### Adjusting the biaxial strain in the (001) plane to reach a target maximum zone-centre phonon frequency without LO shift in SrO (rock salt)

We look for the biaxial strain in the (001) plane at which SrO (rock salt) has a maximum zone-centre phonon frequency without LO shift of 270.3 cm⁻¹. A result within 3.0 cm⁻¹ of this counts as a match. All runs use PBEsol in Quantum ESPRESSO. The settings available to us are limited to -3, -2, -1 and 0 %, so the search has to stay within these values.

Our first calculation is at 0 %, and the result is 204.6 cm⁻¹. A value that is too low at an extreme setting narrows the search a good deal: only the settings on one side are left. Following this, we move on to -2 %. The calculation gives 248.2 cm⁻¹.

If we draw a straight line through the last two results, it meets the target at roughly -3.0 %. We take the closest available setting, -3 %, and get 270.2 cm⁻¹. This is within the tolerance, so we stop. In total the search needed three runs.

The table below lists every run described above, in the order in which it was made.

| strain (%) | max. phonon at Γ, no LO shift (cm⁻¹) |
|---|---|
| 0 | 204.6 |
| -2 | 248.2 |
| -3 | 270.2 |